The work function of LaBr2 (single layer) is to be brought to 3.96 eV, within 0.01 eV, by choosing the biaxial strain in its plane. Calculations use PBE in VASP. Only the settings 0, +1, +2 and +4 % are available for calculation.

Run 1 is at 0 % and gives 3.99 eV. A value that is too high at the end of the range leaves only one direction open. This was the case for the first run. The next run used +2 %. The calculation gave 3.93 eV. From a straight line through the last two results, the target lies at about +1.0 %. The next run is at +1 % and gives 3.96 eV. The target is met within the tolerance. The search ends with this run.

The table below lists all runs described above in the order in which they were made.

| strain (%) | work function (eV) |
|---|---|
| 0 | 3.99 |
| 2 | 3.93 |
| 1 | 3.96 |